### Setting the share of Ga replaced by Al to match a wanted mean nearest-neighbour distance for Ga2TeS2 (I4_1md)

The question here is at which share of Ga replaced by Al the mean nearest-neighbour distance of Ga2TeS2 (I4_1md) reaches 2.3361 Å, within 0.0005 Å. We answer it with PET-OMAD-S calculations in UPET. The settings available for a run are 0, 25, 50, 75 and 100 %, and nothing in between.

To begin, we calculate at 75 %. The result is 2.3383 Å. This is too high. To find out which way the value moves, we make a second run at 100 % and get 2.3364 Å. This meets the target within the tolerance. The search took two runs in total.